Which of 12 films that contain magnesium has a surface energy of 0.505 J/m², within 0.030 J/m²? The surface energy is calculated with SevenNet-0 in SevenNet 0.13.0, one candidate at a time.

The table below lists the candidates together with their mean nearest-neighbour distance, as obtained in earlier calculations.

```
candidate        crystal structure    film  mean nearest-neighbour distance (Å)
MgSiO3(11-20)                  R-3   4.7 Å                                 1.78
MgZnF4(100)                P-42_1m   7.1 Å                                 1.98
Mg2Sn(110)            antifluorite  11.9 Å                                 2.93
MgZnO2(10-10)                 R-3m   3.5 Å                                 1.99
MgZn3S4(100)                Pmn2_1   9.6 Å                                 2.33
Mg2Pb(110)            antifluorite   9.8 Å                                 2.98
Mg2CuAgAs2(001)              P-4m2   6.6 Å                                 2.82
MgMnGe(001)                 P4/nmm  12.9 Å                                 2.59
MgCdSeS(11-20)                P3m1   8.4 Å                                 2.49
Mg2Cd(001)                    Cmcm  10.1 Å                                 3.05
MgPdO2(10-10)                 R-3m   3.5 Å                                 2.00
Mg3NiC4(010)                  Immm   4.3 Å                                 1.70
```

In earlier results for films that contain magnesium, the mean nearest-neighbour distance and the surface energy mostly change in opposite directions: a larger mean nearest-neighbour distance is accompanied by a lower surface energy. The choice of candidates follows this trend.

The first candidate is Mg2Sn(110), and its surface energy comes out as 0.585 J/m². Since the result is too high, a larger mean nearest-neighbour distance is required. The candidate Mg2Cd(001) (3.05 Å) gives 0.493 J/m². The target, 0.505 J/m², is met by this crystal, which is therefore the one sought.